## Tuning the bulk modulus of SrSe (rock salt) through the share of Sr replaced by Pb

Using VASP 6.6.1 with PBEsol, we search for the share of Sr replaced by Pb at which the bulk modulus of SrSe (rock salt) comes to 53 GPa within 1 GPa. Runs are only possible at the following settings: 0, 25, 75 and 100 %.

A first calculation at 25 % yields 47 GPa. The value is below the target. One run alone cannot tell us the direction, so we try 0 % next and obtain 45 GPa. A linear estimate through the two most recent results points to about 100 %. At 100 %, the nearest setting available, we get 54 GPa. That is within the tolerance, so the search stops here.